This search covers 12 crystals of four elements. The aim is a minimum direct gap of 2.34 eV, within 0.10 eV, calculated with optB88-vdW in SIESTA 5.4.2, one crystal after another. The table lists the formation energy of every candidate, taken from earlier calculations.

```
candidate	formation energy (eV/atom)
Na2TaNbO6 (P4/mmm)	-2.960
AlGaInN3 (P3m1)	-0.804
CaCdBiF (P4/nmm)	-1.803
Ba2HfTiO6 (Fm-3m)	-3.667
Li2MoGeO6 (R-3)	-2.125
Y6ScInN8 (P2/m)	-1.947
BaSrZr2O6 (Fm-3m)	-3.722
Ni2P2Se3S3 (R3)	-0.232
Sr2NbInO6 (Fm-3m)	-2.924
La2ZnP2Te (P-6m2)	-1.021
TaSbN2O (Fmmm)	-1.088
La2CdP2Te (P-6m2)	-1.014
```

Within crystals of four elements, earlier results show that a higher formation energy mostly means a smaller minimum direct gap. The search relies on this rule for these crystals only.

We begin the search at Y6ScInN8, which yields 0.53 eV. Too low. We pick BaSrZr2O6 with a lower formation energy of -3.722 eV/atom and obtain 3.17 eV. Linear estimate: a formation energy of about -3.164 eV/atom. Nearest remaining candidate: Na2TaNbO6 (-2.960 eV/atom). Result: 1.90 eV. Since the value is too low, we try Ba2HfTiO6, which has a lower formation energy (-3.667 eV/atom). Result: 2.38 eV. That settles it. This crystal is the one sought, found after four runs.